The question addressed here is what share of Zn replaced by Mg gives Zn4CoO5 (Immm) a lattice parameter b of 4.3340 Å, allowing a deviation of 0.0040 Å. It is answered by calculations with MACE-MPA-0 in MACE 0.3.16. Runs can be carried out at 0, 25, 50, 75 and 100 % and at no other settings.

A first calculation at 75 % gives a value of 4.2881 Å. The result lies too low, and one run alone does not indicate the direction of change. A second calculation at 100 % yields 4.2744 Å. The last step went in the wrong direction, so the next run is made on the other side, at 50 %, giving 4.3117 Å. The last two runs, joined by a straight line, point to approximately 20 %. At 25 %, the closest available setting, the value is 4.3345 Å. As this lies within the tolerance around the target value, 4.3340 Å, the search stops here after four runs.